## Finding the biaxial strain in the (001) plane at which Ge3P2N2 (Pm) reaches a target strain normal to the plane

The aim is the biaxial strain in the (001) plane that brings the strain normal to the plane of Ge3P2N2 (Pm) to -2.2 %, within 0.2 %. Calculations with PBE in VASP answer this. Computations were restricted to -2, -1, +1 and +2 %.

The first run, at -1 %, gives 1.0 %. As a crystal that is stretched in a plane usually gets thinner across it and the result so far is too high, the search moves to +1 %, giving -1.0 %.

A straight line through the last two runs reaches the target at about +2.2 %. The nearest available setting, +2 %, gives -2.1 %. This lies within tolerance, so the search stops after three runs.